A crystal with a minimum direct gap of 1.1 eV, to within 0.1 eV, is to be found among 12 crystals that contain phosphorus. Each candidate is calculated in turn with MS2 in VASP. The following table lists the candidates together with their mean nearest-neighbour distance, taken from earlier calculations.

```
candidate	structure	mean nearest-neighbour distance (Å)
GaAlP2	P3m1	2.36
Al2AsP	R3m	2.39
Al3InP3N	Pmm2	2.24
AlInP2	P3m1	2.41
In4AsP3	P-43m	2.57
InP	zinc blende	2.56
AlBP2	P3m1	2.08
In4As3P	P-43m	2.60
In4SbP3	P-43m	2.61
GaP	zinc blende	2.36
AlGaSbP	Pmm2	2.46
Al3SbAsP	Cm	2.44
```

In the earlier results for crystals that contain phosphorus, the minimum direct gap was mostly smaller for crystals whose mean nearest-neighbour distance is larger. This trend guided the order in which candidates were examined.

The first candidate is Al2AsP, and its minimum direct gap comes out as 2.6 eV. With the result too high, In4SbP3 is taken next, as its mean nearest-neighbour distance of 2.61 Å is larger. It gives 0.3 eV. A straight line through the last two results puts the target at a mean nearest-neighbour distance of about 2.53 Å. Of the remaining candidates, InP comes closest with 2.56 Å, and it gives 1.0 eV. The target 1.1 eV is thereby met, so this crystal was taken as the one looked for.